## The biaxial strain in the (11-20) plane at which KLaBrN (R3m) reaches a chosen band gap

Problem: find the biaxial strain in the (11-20) plane for which the band gap of KLaBrN (R3m) is 2.042 eV, within 0.007 eV. Method: calculations with PBEsol, carried out in VASP 6.6.1. Only the settings -0.8, 0, +0.8 and +1.6 % are available for the runs, so the answer has to be one of these.

We start at 0 %. The result is 2.025 eV. The value lies below the target, but from one run we cannot tell which way to move. A run at +0.8 % gives 1.969 eV.

The last step went the wrong way, so the next run is at -0.8 %, on the other side. It gives 2.047 eV. This is within the tolerance of the target, so the search ends here. The exact value of 2.042 eV would lie at about -0.618 %, by interpolation between the runs.